The target is a uniaxial stress of 2.9 GPa for TiAl (P4/mmm), with a tolerance of 0.3 GPa. The strain along [100] under uniaxial stress is varied between runs, each calculated with revTPSS in VASP. At settings other than -2, -1, +1 and +2 %, no runs could be done.

The calculation at -1 % serves as a starting point and gives -1.9 GPa. The current result is too low, and more stretching needs more tensile stress. This fixes the side on which the next setting is chosen. At +1 % the calculation gives 1.8 GPa. By a linear estimate based on the last two runs, the target lies at about +1.6 %. The next run is therefore at +2 %, with the result 3.1 GPa. At +2 % the value is 3.1 GPa, which satisfies the target. In all, three runs were required.

For reference, the complete sequence of runs is given below.

| strain (%) | uniaxial stress (GPa) |
|---|---|
| -1 | -1.9 |
| 1 | 1.8 |
| 2 | 3.1 |